We look for the pressure that gives NbBiTe4 (P2_1/m) a volume per atom of 27.90 Å³, within 0.10 Å³. Each run is an r2SCAN+D3(BJ) calculation in VASP 6.6.1. The available settings are 0, 1, 2 and 3 GPa. No other values can be used.

Run 1 is at 0 GPa. We get 30.04 Å³. With 2 GPa we get 28.50 Å³. We chose this setting because the last value was too high and pressure lowers the volume per atom. From the last two runs, a straight line points to about 2.8 GPa. We use 3 GPa, the nearest available setting. The result is 27.92 Å³. The result at 3 GPa is 27.92 Å³. This is close enough to 27.90 Å³, so we stop here.